The biaxial strain in the (10-10) plane at which the density of Al2GaSb3 (P3m1) attains 4.69 g/cm³, to within 0.01 g/cm³, is to be determined. For this purpose, calculations are carried out with PET-OMAD-S+D3(BJ) using UPET. The settings open to calculation are restricted to 0, +0.8, +1.6 and +2.4 %.

The starting point is +0.8 %, for which 4.79 g/cm³ is found. The value obtained so far is too high. Since stretching a crystal usually lowers its density, the next run is made at +2.4 %, which gives 4.69 g/cm³. This value lies within the tolerance of the target, so the search is concluded after two runs.